Screening of crystals that contain titanium for a target effective hole mass

Calculations with PBE+U in SIESTA are used to find, among 10 crystals that contain titanium, one with an effective hole mass of 1.24 mₑ within 0.07 mₑ. Each calculation treats a single candidate. The structures used here are those obtained earlier by relaxation with r2SCAN.

Values of the minimum direct gap are available for every candidate from prior calculations. They are given in the table.

<table>
<tr><th>candidate</th><th>structure</th><th>minimum direct gap (eV)</th></tr>
<tr><td>ZrTiPb2O6</td><td>Fm-3m</td><td>2.519</td></tr>
<tr><td>HfTi3O8</td><td>Cmmm</td><td>2.341</td></tr>
<tr><td>Sr3ZrTi2O9</td><td>Cmmm</td><td>2.766</td></tr>
<tr><td>PbTiO3</td><td>cubic perovskite</td><td>1.957</td></tr>
<tr><td>SrTiAl2O6</td><td>P4/mmm</td><td>1.007</td></tr>
<tr><td>SrTiAl2O6</td><td>I-42m</td><td>1.871</td></tr>
<tr><td>SrTiAl2O6</td><td>R32</td><td>2.015</td></tr>
<tr><td>TiSiO4</td><td>P-3m1</td><td>3.658</td></tr>
<tr><td>KScTi2O6</td><td>Pmm2</td><td>3.584</td></tr>
<tr><td>KScTi2O6</td><td>Amm2</td><td>3.338</td></tr>
</table>

Earlier results for crystals that contain titanium show that those with a larger minimum direct gap mostly have a larger effective hole mass. This guides the choice of the next candidate.

1. The first calculation, for KScTi2O6 (Amm2), yields an effective hole mass of 1.61 mₑ.
2. This is too high, so a crystal with a smaller minimum direct gap is taken next: Sr3ZrTi2O9, with a minimum direct gap of 2.766 eV. It gives 1.23 mₑ.

This is the crystal that was looked for, and the search stops here.